On the pressure needed for a given mean nearest-neighbour distance in In4SiO8 (C2/m)

At which pressure does the mean nearest-neighbour distance of In4SiO8 (C2/m) reach 1.9460 Å, within 0.0020 Å? Calculations with PET-OMAD-S in UPET answer this. Runs could be performed at 0, 4, 8, 12 and 16 GPa and at no other settings.

To begin with, a run at 0 GPa gives 1.9676 Å. The value so far was too high. Since pressure usually brings the atoms closer together, the next run moved to 8 GPa, which gave 1.9455 Å. That result is within the tolerance, and no further runs were needed. By interpolation, the value would be exactly 1.9460 Å at about 7.82 GPa.